This search goes through 10 crystals with the wurtzite structure for a formation energy of −0.7574 eV/atom, within 0.0600 eV/atom. SevenNet-0 calculations in SevenNet 0.13.0 treat one candidate at a time. The mean atomic mass of each candidate is already known:

```
candidate  mean atomic mass (u)
InN                          64
ZnTe                         96
SiGe                         50
BeS                          21
ZnO                          41
BeTe                         68
BeO                          13
ZnSe                         72
SiSn                         73
ZnS                          49
```

The choice is guided by earlier results for crystals with the wurtzite structure: where the mean atomic mass is higher, the formation energy is mostly higher as well. InN comes first. Its formation energy is 0.0418 eV/atom. The result exceeds the target, so a crystal with a lower mean atomic mass follows. ZnS, with 49 u, gives −0.8083 eV/atom. This crystal meets the target of −0.7574 eV/atom, and the search ends after two runs.